Question: at which strain along a shortest lattice vector under uniaxial stress does the film height of ScBiSb2Te4Se2 (single layer) reach 7.20 Å, within 0.01 Å? I answer it with PET-MAD-S 1.6+D3(BJ) calculations in UPET. My calculations are restricted to -1.5, 0, +1.5 and +3 %, so the answer has to come from those runs.

Starting point: 0 %, giving 7.16 Å. The value is below the target, but one point is not enough to know which way to go. At +3 % I get 7.07 Å. A straight line through the last two runs reaches the target at about -1.3 %. The nearest available setting is -1.5 %, which gives 7.20 Å. The result matches the target of 7.20 Å closely enough, so I end the search.